This search looked for the biaxial strain in the (001) plane at which AlCu3Ag3Sn (Pm) had a volume per atom of 16.6 Å³, within 0.1 Å³. All runs used PBE in the unnamed code. Only the settings 0, +1.2, +2.4 and +3.6 % were accessible to the calculations.

The first run, at 0 %, gave 16.1 Å³. The next setting followed from physics: stretching a crystal usually gives it more volume. As the value was too low, we ran +2.4 %, which gave 16.4 Å³.

Drawing a straight line through the last two results gave about +4.0 % for the target. The run at +3.6 %, the nearest possible setting, gave 16.6 Å³. This met the requirement, and no further runs were made.